We want the biaxial strain in the (0001) plane at which Co3Ni4Cu3 (P3m1) has a volume per atom of 10.98 Å³, with a tolerance of 0.03 Å³. Each run is an EAM calculation in LAMMPS. Only the following settings can be used in a run: -3, -2, -1 and 0 %.

Run 1 is at 0 % and gives 11.32 Å³. At this point the result is too high. It is known that stretching a crystal usually gives it more volume. Applying this, the next setting is −2 %, and the run gives 10.99 Å³. The value is close enough to the target of 10.98 Å³, so no further run is needed.